### The shear strain between [1-100] and [11-20] required for a given band gap of LaAlO3 (R-3c)

The question considered here is at which shear strain between [1-100] and [11-20] the band gap of LaAlO3 (R-3c) reaches 3.622 eV, to within 0.010 eV. It is answered by calculations with PBEsol+D3(BJ) in SIESTA 5.4.2. All structures used here were first relaxed with HSE06. Only the settings 0, +1.2, +2.4 and +3.6 % are accessible to calculation.

A first calculation at 0 % yields 3.906 eV. The first run used a setting at one end of the available range, and its result was too high. Only settings on one side therefore remain, and the next run uses +1.2 %, which gives 3.668 eV.

Since the last result approached the target without reaching it, the setting is moved further on, to +3.6 %, yielding 3.586 eV. According to a straight line through the last two points, the target lies at about +2.5 %. Of the available settings, +2.4 % is nearest. It yields 3.615 eV. It agrees with the target of 3.622 eV within the tolerance, which concludes the search.